### Finding the share of Sn replaced by Ge that gives Sn3Se4S2 (single layer) a chosen ionisation energy

This search uses r2SCAN+D3(BJ) in VASP 6.6.1 to find the share of Sn replaced by Ge at which Sn3Se4S2 (single layer) reaches an ionisation energy of 6.341 eV within 0.020 eV. The structures themselves come from an earlier relaxation with PBEsol, not from the method used for the properties. Runs were not possible at arbitrary settings. We could use 0, 33.3, 50 and 83.3 % and no others.

We begin at 83.3 % and obtain 5.993 eV. With the starting setting at one extreme and its result too low, the remaining options all lay in one direction. Following that direction, 33.3 % was run next and gave 6.220 eV. A straight line through the last two runs reaches the target at about 7 %. The nearest available setting is 0 %, which gives 6.349 eV. This result meets the target within the tolerance, so we stopped the search at this point.